At which biaxial strain in the (0001) plane does the in-plane stress of Cd2TeSe (R3m) reach 1.714 GPa, within 0.200 GPa? Calculations with PBE in the unnamed code can answer this. Runs were possible at a fixed set of settings only. These were -2.4, -1.2, +1.2 and +2.4 %.

The search begins at +1.2 %, with a result of 0.815 GPa. It is known that more stretching needs more tensile stress. With the value too low, the search turns to +2.4 %. The result there is 1.579 GPa. That meets the target of 1.714 GPa, so the search is over.